I looked for a crystal among 10 crystals of space group Pmn2_1 with a band gap of 3.172 eV, within 0.100 eV, calculating the band gap for one candidate at a time with HSE06 in VASP 6.6.1. The structures used here are those obtained from an earlier relaxation with PBE.

The following table lists the mean atomic mass of each candidate, which was known before the search.

| candidate | mean atomic mass (u) |
|---|---|
| GaInN2 | 53 |
| TiSiO4 | 23 |
| TaVO5 | 45 |
| InCuSe2 | 84 |
| SiGe2 | 58 |
| ZnBi2O6 | 64 |
| Zn2TeSe | 84 |
| HfTiO4 | 48 |
| Sc2ZrPbO6 | 48 |
| RuTeSe | 103 |

I picked the next candidate using a trend seen in earlier results for crystals of space group Pmn2_1, where those with a higher mean atomic mass mostly have a smaller band gap. For the first candidate, RuTeSe, the calculation gives 1.332 eV. To raise the result, I turned to InCuSe2, which has a lower mean atomic mass of 84 u. Its result is 0.000 eV. The result of InCuSe2 departs from the expected trend and moves away from the target, so more than the mean atomic mass is involved. The search went on. To raise the result, I turned to TaVO5, which has a lower mean atomic mass of 45 u. Its result is 3.107 eV. With this result, the crystal meets the target value 3.172 eV, and no further candidates were needed.